Here we search for the biaxial strain in the (0001) plane that gives Pd4SiGe (P-6) a volume per atom of 14.772 Å³, with a tolerance of 0.008 Å³, by running MACE-MPA-0 calculations in MACE. Runs are available at -2.25, -1.5, -0.75 and 0 % and at no other settings.

The first run, at -0.75 %, gives 14.885 Å³. The result is too high, and stretching a crystal usually gives it more volume. Following that, we choose -2.25 % for the next run and obtain 14.768 Å³. That is within the tolerance, and no further runs are needed. An interpolation between the runs puts the exact target of 14.772 Å³ at about -2.199 %.